# Screening crystals of space group C2/c by band gap

This search looked for a band gap of 4.24 eV, within 0.20 eV, among 9 crystals of space group C2/c. The band gap was computed candidate by candidate with TPSS in VASP 6.6.1. All structures were taken from prior relaxations with r2SCAN.

Known values of the mean atomic mass for the candidates were as follows.

\begin{tabular}{lr}
\hline
candidate & mean atomic mass (u) \\
\hline
ScAlO3 & 24 \\
CdSi2SnO6 & 38 \\
NaSbO2 & 44 \\
AuSb4 & 137 \\
TaPO5 & 42 \\
YTaO4 & 56 \\
TaAsO5 & 48 \\
AlCuAg2 & 77 \\
SiO2 & 20 \\
\hline
\end{tabular}

Earlier results for crystals of space group C2/c showed that those with a higher mean atomic mass mostly had a smaller band gap. This trend guided the choice of candidates. For TaAsO5, the first candidate, the result was 3.73 eV. The result lay below the target. The next candidate, CdSi2SnO6, had a lower mean atomic mass (38 u) and gave 3.08 eV. Against expectation, CdSi2SnO6 moved the result away from the target, showing that the mean atomic mass did not account for everything. The search continued. Since the value fell short of the target, SiO2 was chosen for its lower mean atomic mass of 20 u. Its result was 6.22 eV. From the last two points, a straight line gave about 31 u for the mean atomic mass at the target. ScAlO3, with 24 u, was nearest among those left and gave 4.14 eV. This was the crystal sought, and the search for 4.24 eV ended after four runs.